# Matching a required effective hole mass across crystals that contain antimony

The aim was to find, among 13 crystals that contain antimony, a crystal whose effective hole mass equals 0.68 mₑ to within 0.02 mₑ. Each candidate was calculated in turn using PBEsol in Quantum ESPRESSO. Values of minimum direct gap for each candidate, taken from earlier calculations, are listed below.

```
candidate              minimum direct gap (eV)
Al4SbAs3 (Cm)                              1.0
Ca2SbI (R-3m)                              1.4
Al4Sb3As (I-42m)                           1.0
GaAlSb2 (Cm)                               0.4
CsZnSb (P-6m2)                             0.6
Al2Ga2Sb3P (P-4m2)                         0.6
TaSbO5 (Amm2)                              1.9
Al6GaSb7 (I-4m2)                           0.9
CuSbSeO (R3m)                              1.0
Ba2SbCl (R-3m)                             0.9
ZnSiSbAs (I2_12_12_1)                      0.3
InAlSb2 (F-43m)                            0.5
Ga5SbAs2P2 (Cm)                            0.5
```

For crystals that contain antimony, previous calculations indicate that those with a larger minimum direct gap mostly also have a larger effective hole mass, and the next candidate was chosen on this basis.

The first candidate, Al4Sb3As, gave an effective hole mass of 0.18 mₑ. With the result below the target, the search moved to Ca2SbI, whose minimum direct gap is larger at 1.4 eV, and obtained 0.45 mₑ. A straight line through the last two results places the target at a minimum direct gap of about 1.7 eV. Of the remaining candidates, TaSbO5 (1.9 eV) comes closest, and it gave 1.96 mₑ. The search was therefore concluded without a match. The results, taken together with the guiding rule, place the minimum direct gap of the sought crystal between 1.4 eV and 1.9 eV, whereas no remaining candidate lies in that interval. Of the crystals examined, Ca2SbI came nearest, with 0.45 mₑ.